The question is which of 13 crystals that contain lithium has a Young's modulus of 42.01 GPa, within 2.00 GPa. The Young's modulus is calculated with PET-OMat-S in UPET, one candidate at a time. The candidates and their volume per atom, as known from earlier calculations, are set out below.

| candidate | structure | volume per atom (Å³) |
|---|---|---|
| LiCu2 | CdI2 type | 12.183 |
| Li2VSe2 | Fmm2 | 20.646 |
| RbLiSe | P4/nmm | 27.236 |
| LiMg2 | P-3m1 | 21.740 |
| Li2La2Si2Pb | Cmc2_1 | 23.360 |
| LiGaTeS | Aem2 | 25.480 |
| Cs2Li2Br3Cl | P4mm | 33.589 |
| LiAlS2 | P3m1 | 20.104 |
| NaLiTaO2 | P3m1 | 12.767 |
| LiIn2AgSe4 | I-4 | 28.024 |
| SrLi2PbH6 | P4/mmm | 10.866 |
| Na7LiSe4 | P-43m | 25.758 |
| SrCa3LiGaAs4 | Cm | 25.423 |

In earlier results for crystals that contain lithium, the Young's modulus mostly falls as the volume per atom rises, and this relation guided which candidate came next.

The search begins with LiCu2, which gives 76.33 GPa. The result lies above the target, and the search moves to a larger volume per atom. For LiMg2 (21.740 Å³) the calculation yields 38.76 GPa. Drawing a straight line through the last two points suggests a volume per atom of roughly 20.913 Å³, and Li2VSe2, at 20.646 Å³, is the closest candidate left. Its value is 41.58 GPa. Its result meets the target of 42.01 GPa within the tolerance, which identifies it as the crystal sought.